Share of Lu replaced by Ti as a means of setting the mean nearest-neighbour distance of LuH2 (fluorite)

At which share of Lu replaced by Ti does the mean nearest-neighbour distance of LuH2 (fluorite) come to 1.93 Å, within 0.01 Å? This question is addressed by PBEsol calculations performed with GPAW 26.7.0. Runs are available exclusively at 0, 25, 50, 75 and 100 %, and no intermediate settings were examined.

The first calculation, at 0 %, gives 2.15 Å.

The starting setting lay at the end of the available range and produced a value that was too high. Only settings on one side are thus admissible, and 50 %, tested next, gives 1.96 Å.

Although the last step approached the target, it fell short, so a run further on, at 100 %, is made. This yields 1.89 Å.

The last two runs, joined by a straight line, indicate a setting of about 71 %. The nearest available choice is 75 %, returning 1.93 Å.

The result agrees with 1.93 Å to within the tolerance, so the search ends here, after four runs in total.